We search among 9 crystals that contain indium for one with an elastic constant C11 of 95 GPa. A difference of 2 GPa is allowed. Each candidate is calculated in turn with PET-OMat-S in UPET.

Below is the mean nearest-neighbour distance of each candidate, as found in earlier calculations.

<table>
<tr><th>candidate</th><th>structure</th><th>mean nearest-neighbour distance (Å)</th></tr>
<tr><td>AlIn3P4</td><td>P-43m</td><td>2.469</td></tr>
<tr><td>InCu</td><td>CsCl type</td><td>2.840</td></tr>
<tr><td>Ga2InN3</td><td>I-4m2</td><td>2.014</td></tr>
<tr><td>AlInP2</td><td>R3m</td><td>2.426</td></tr>
<tr><td>Ga3In4P7</td><td>R3m</td><td>2.459</td></tr>
<tr><td>In5As4P</td><td>R3m</td><td>2.649</td></tr>
<tr><td>GaIn3P4</td><td>P-43m</td><td>2.477</td></tr>
<tr><td>In5Sb3As2</td><td>I-4m2</td><td>2.773</td></tr>
<tr><td>GaInSbP</td><td>R3m</td><td>2.558</td></tr>
</table>

For crystals that contain indium, earlier results link mean nearest-neighbour distance and elastic constant C11. Where the mean nearest-neighbour distance is larger, the elastic constant C11 is mostly lower. This helps us pick candidates.

The first candidate is Ga2InN3. Its elastic constant C11 comes out as 280 GPa. The result is too high. A crystal with a larger mean nearest-neighbour distance should help. We choose In5As4P, at 2.649 Å, and get 91 GPa. A linear estimate through the two most recent results gives a mean nearest-neighbour distance of about 2.636 Å. Of the candidates still available, GaInSbP lies nearest at 2.558 Å, and its result is 96 GPa. So this is the crystal we were looking for.